Calculations with PBE in GPAW serve to find the share of Se replaced by S that brings the mean nearest-neighbour distance of ZnSe (zinc blende) to 2.44 Å, to within 0.01 Å. Calculations are available only at 0, 25, 50, 75 and 100 %, so the answer must be chosen from these settings.

At 75 %, the starting point, the result is 2.38 Å.

This is too low, and one run does not show which way to go, so a second run follows at 25 %. It gives 2.42 Å.

The change was in the right direction yet fell short, and 0 % is tried next, with 2.48 Å as the result.

Neither 0 % nor 25 % reaches 2.44 Å within the tolerance, although their results enclose it and the two settings are neighbours. The better of them is 25 %, giving 2.42 Å. A straight line between their results meets the target at about 17 %.

The following table summarizes every run in the sequence in which it was carried out.

| share replaced (%) | mean nearest-neighbour distance (Å) |
|---|---|
| 75 | 2.38 |
| 25 | 2.42 |
| 0 | 2.48 |